This section describes a search for the biaxial strain in the (110) plane that brings the in-plane stress of CdTe (rock salt) to -1.36 GPa, with a tolerance of 0.10 GPa. All runs use PBEsol in VASP. No setting other than -1.5, -0.75, +0.75 and +1.5 % can be used in a run.

A first calculation at +0.75 % yields 0.59 GPa. Because more stretching needs more tensile stress and the current value is too high, -1.5 % is chosen for the next run. It yields -1.34 GPa. Since -1.34 GPa, obtained at -1.5 %, is within the accepted tolerance, -1.5 % is taken as the result of the search.